**Selection by mean nearest-neighbour distance within crystals that contain germanium**

A search was undertaken among 12 crystals that contain germanium for a mean nearest-neighbour distance of 2.3688 Å, within 0.0300 Å. Candidates are treated individually, with r2SCAN in the unnamed plane-wave code.

The table below gives the known mean atomic mass for every candidate.

| candidate | structure | mean atomic mass (u) |
|---|---|---|
| MoGeC2 | P3m1 | 48.15 |
| Ge3Sn | P6_3mc | 84.15 |
| CoCuGe2 | Pmn2_1 | 66.93 |
| LiNi2Ge | Heusler | 49.24 |
| Ge2SiN4 | Pm | 32.77 |
| Ba2GeO4 | Pnma | 58.76 |
| Li2GeS3 | Cc | 30.45 |
| Cu2GeTe3 | Cm | 97.09 |
| NbWSi2Ge2 | Amm2 | 79.70 |
| SiGeO4 | P2_1/c | 27.45 |
| Si3Ge3SnC | Amm2 | 54.11 |
| Ti2SiGe | P2/m | 49.11 |

Earlier results for crystals that contain germanium show that those with a higher mean atomic mass mostly have a larger mean nearest-neighbour distance, and this guides the choice of candidates. The search started from Ge3Sn, for which the calculated mean nearest-neighbour distance is 2.5182 Å. Because the result is too high, a candidate with a lower mean atomic mass followed, namely NbWSi2Ge2 with 79.70 u. The calculated value is 2.6720 Å. Contrary to the guiding tendency, NbWSi2Ge2 led away from the target, which suggests that factors other than mean atomic mass play a part. Further candidates are examined below. Since the value exceeds the target, the next candidate was chosen with a lower mean atomic mass. This is Si3Ge3SnC, at 54.11 u, and the result was 2.1852 Å. The last two results, taken on a straight line, point to a mean atomic mass of approximately 63.76 u. This is best matched among the remaining crystals by CoCuGe2, with 66.93 u. The result was 2.3499 Å. This identifies the crystal sought, and no further candidates need to be examined.